**The biaxial strain in the (001) plane at which Ti2C (Fd-3m) reaches a given volume per atom**

The runs below search for the biaxial strain in the (001) plane that gives Ti2C (Fd-3m) a volume per atom of 13.504 Å³, allowing 0.006 Å³ either way. They were done with PET-OMat-S in UPET 0.3.1. The data set contains runs for -0.5, 0, +0.5 and +1 %, and for no other settings.

The search starts at 0 %, where the result is 13.427 Å³. The current value is too low, and stretching a crystal usually gives it more volume. The search therefore moves to +0.5 %, which gives 13.466 Å³. From a straight line through the last two points, the target lies at about +0.99 %. The run at +1 %, which is closest to that, gives 13.507 Å³. Since this falls within the tolerance, the search is complete.